### The pressure required for a target change in volume per atom of CuAuO2 (R-3m)

At which pressure does the change in volume per atom of CuAuO2 (R-3m) reach -5.31 %, within 0.20 %? PBE calculations in VASP 6.6.1 answer this. Calculations are available only at the following settings: 2, 4, 6 and 8 GPa.

The search begins at 2 GPa, with a result of -1.50 %. A value that is too high at an extreme setting leaves one direction open. The search moves to 4 GPa, which gives -2.86 %. A linear estimate from the last two runs points to about 7.6 GPa. The closest setting available is 8 GPa, which gives -5.28 %. The value falls inside the tolerance around the target, -5.31 %, and the search ends.

The following table gives every run in order of execution.

```
pressure (GPa)  change in volume (%)
2                              -1.50
4                              -2.86
8                              -5.28
```